Out of 11 crystals that contain phosphorus, which one has a band gap of 0.659 eV, to within 0.060 eV? I calculated the candidates one by one with PBEsol in Quantum ESPRESSO.

The table below lists the mean atomic mass of each candidate, which is known in advance.

```
candidate     structure  mean atomic mass (u)
Al2GaSb2P          Imm2                  66.4
Y2PS             P4/mmm                  60.2
AlGa3P4           P-43m                  45.0
AlGa7As5P3           Cm                  61.4
Cs2TiPCl          P-6m2                  76.0
In4BiAsP2            P1                 100.6
Al5GaAs2P4           Cm                  39.9
CaZn2P2           P-3m1                  46.6
Al3Sb2P            Imm2                  59.2
Al2Ga3InAs5P         Cm                  65.3
Ga7P5N2             R3m                  47.9
```

Among crystals that contain phosphorus, the earlier results show a trend: a higher mean atomic mass mostly comes with a smaller band gap. This tells us where to look. The first candidate, AlGa3P4, gives 1.474 eV. Since the result is too high, I moved to a crystal with a higher mean atomic mass, namely Al2GaSb2P (66.4 u), which gives 0.411 eV. A linear estimate based on the last two results points to a mean atomic mass of around 61.4 u. I took AlGa7As5P3, whose mean atomic mass of 61.4 u is closest, and got 0.904 eV. From a straight line through the two most recent results, the target should sit at a mean atomic mass of about 63.9 u. The best match left is Al2Ga3InAs5P at 65.3 u, giving 0.622 eV. With 0.622 eV, Al2Ga3InAs5P is within tolerance, and the search stops after four runs.